We look for a crystal among 11 single layers whose ionisation energy is 10.6 eV, to within 0.2 eV. Each candidate is calculated in turn with HSE06@PBE, using GPAW 26.7.0. The crystal structures used here had been relaxed beforehand with PBEsol. The following table lists the band gap of each candidate, taken from earlier calculations.

| candidate | band gap (eV) |
|---|---|
| InI | 2.542 |
| ZnSnI6 | 1.690 |
| ZnAl2O4 | 3.709 |
| PbP | 1.042 |
| ZnAl2S4 | 2.632 |
| CdHgBr4 | 3.418 |
| BiSbI6 | 2.940 |
| ZnCdF4 | 6.357 |
| Bi2Te2S | 1.527 |
| ZnSeO4 | 3.374 |
| ZnAl2Se4 | 2.093 |

For single layers, previous results indicate that the ionisation energy is mostly higher where the band gap is larger. This trend is used to choose candidates.

For ZnSeO4, the first crystal calculated, the result is 9.4 eV. Since the value is too low, the next candidate is ZnAl2O4, with a larger band gap of 3.709 eV. Its result is 6.2 eV. The result for ZnAl2O4 moved away from the target, against the rule of thumb. The band gap is evidently not all that counts, and the search continues. Since the value is too low, the next candidate is ZnCdF4, with a larger band gap of 6.357 eV. Its result is 10.7 eV. Since this is within the tolerance of the target, no further crystals need to be examined.